**Tuning the volume per atom of Li2HClO (Pnma) by biaxial strain in the (001) plane**

Target: volume per atom of Li2HClO (Pnma) at 14.295 Å³ ± 0.020 Å³. Variable: biaxial strain in the (001) plane. Method PET-OMAD-S, program UPET 0.3.1. Runs are available only at -1.2, 0, +1.2 and +2.4 %.

Run 1, at 0 %: 14.511 Å³. -1.2 % was chosen next because stretching a crystal usually gives it more volume and the value so far is too high. It gives 14.289 Å³. That meets the tolerance. No further runs needed.